Search over 13 crystals that contain germanium for a minimum direct gap of 3.7 eV, within 0.1 eV. Method: G0W0@PBE. Program: ABINIT 10.8.3. One candidate per run. Geometries were not relaxed here. They were taken from a relaxation with PBE.

The mean atomic mass of each candidate is already known:

```
candidate         structure  mean atomic mass (u)
GePbCl4                R-3m                  70.3
CsGeI3     cubic perovskite                 117.2
SiGeO4                 Cmmm                  27.5
SiGeO4                F-43m                  27.5
Sr3GeSe                P3m1                  82.9
Si3Ge                 P-4m2                  39.2
TiGeO3                 Amm2                  33.7
GeO2                 rutile                  34.9
CsGeI2Br               Pmmm                 107.8
GeS                     R3m                  52.3
TiGeO3                 P4mm                  33.7
SiGe            zinc blende                  50.4
GeSnO3                 Amm2                  47.9
```

For crystals that contain germanium, earlier results indicate that the minimum direct gap is mostly smaller where the mean atomic mass is higher. The search uses this to decide which candidate to try.

Starting with CsGeI3 gives a minimum direct gap of 1.1 eV. That is too low. So the next candidate has a lower mean atomic mass: GePbCl4, with 70.3 u. It gives 4.4 eV. The last two results, joined by a straight line, point to a mean atomic mass of about 80.2 u. Sr3GeSe, at 82.9 u, is the closest left. It gives 1.1 eV. No match found. Going by the results so far and the search rule, the wanted crystal should have a mean atomic mass from 70.3 u to 82.9 u. No untried candidate has a mean atomic mass in this range. The closest result was 4.4 eV, for GePbCl4.